The aim here is to find the strain along [11-20] under uniaxial stress at which Li3Bi (P6_3/mmc) has a density of 4.47 g/cm³, give or take 0.01 g/cm³, using calculations with vdW-DF-C09 in SIESTA. Any answer has to come from a short list, since runs are available at 0, +0.8, +1.6 and +2.4 % and nowhere in between.

The first run, at +2.4 %, gives 4.40 g/cm³.
So far the value is too low. Since stretching a crystal usually lowers its density, the next setting to try is +0.8 %, which gives 4.46 g/cm³.
The result is within the tolerance, so the search finishes after two runs.